Which of 11 crystals that contain arsenic has an effective electron mass of 1.353 mₑ, within 0.050 mₑ? The effective electron mass is calculated for one candidate at a time, with PBEsol in GPAW 26.7.0.

Each candidate has a known band gap. These values come from earlier calculations and are listed below.

```
candidate           band gap (eV)
MgCdSi2As2P2 (C2)             1.2
LaAs3O8 (Cm)                  2.0
Ca4SbAsO (I4mm)               1.1
Al2SbAs (Pmm2)                0.5
Zn6As2PBr3 (P1)               0.3
Ga3AlAs4 (P-43m)              0.7
Sc3AlGa4As8 (Pm)              0.8
B3AsO6 (C2)                   4.6
Al2Ga5InAs8 (Cm)              0.4
AuAsF4 (Cmmm)                 0.4
Al2Ga2BiAs3 (Fmm2)            0.3
```

Among crystals that contain arsenic, a larger band gap mostly goes with a larger effective electron mass. Earlier results show this. We use it to pick the next candidate.

First up: Sc3AlGa4As8, with an effective electron mass of 0.082 mₑ. The value is below the target. Next is B3AsO6, with a larger band gap of 4.6 eV. It gives 1.382 mₑ. The result matches 1.353 mₑ within the tolerance. The search among the crystals stops here.